Setting the mean nearest-neighbour distance of PdTe2 (CdI2 type) by means of the pressure

At what pressure does the mean nearest-neighbour distance of PdTe2 (CdI2 type) come to 2.6610 Å, within 0.0020 Å? Calculations with PBEsol in VASP provide the answer. Only a fixed set of settings could be run, namely 0, 1.5, 3 and 6 GPa.

My first calculation was made at 0 GPa and gave 2.6968 Å. It is known that pressure usually brings the atoms closer together. Because the current value was too high, this pointed to 3 GPa as the next setting, and the run there gave 2.6790 Å.

According to a linear estimate, the target lies at about 6.0 GPa. The run at 6 GPa, as close to this as the settings allow, gave 2.6623 Å. With this value inside the tolerance, I ended the search, having made three runs.